For SiC (wurtzite), the biaxial strain in the (10-10) plane giving a density of 3.25 g/cm³ within 0.01 g/cm³ is located by calculations with PBEsol in VASP 6.6.1. Calculations are available only at the following settings: -2.25, -1.5, -0.75 and 0 %.

The search starts at -2.25 %, with a result of 3.34 g/cm³. It is known that stretching a crystal usually lowers its density. As the value was too high, the search moved to -0.75 %, and the result was 3.25 g/cm³. This is within the tolerance, and the search was stopped after two runs.